Which of 8 crystals of space group Pm that contain phosphorus has a volume per atom of 22.7 Å³, within 0.4 Å³? The volume per atom is calculated with PBE+D3(BJ) in GPAW 26.7.0, one candidate at a time.

The following table gives the known mean atomic mass for each candidate.

```
candidate  mean atomic mass (u)
ScNbP2I2                     76
ScNbP2Br2                    60
Ag2PH2Cl                     47
AlGaIn2P4                    56
ScNbP2Cl2                    45
HfSnP2I2                    102
Li2PH2Cl                     14
Hf2PS2Cl                     81
```

In crystals of space group Pm that contain phosphorus, as earlier results show, the volume per atom is mostly larger where the mean atomic mass is higher. This points to which candidate to take.

1. For the first candidate, Li2PH2Cl, the calculation gives 13.4 Å³.
2. To bring the value up, we pick a crystal whose mean atomic mass is higher: AlGaIn2P4, at 56 u. The result is 22.8 Å³.

This is the crystal we were looking for, so the search ends here.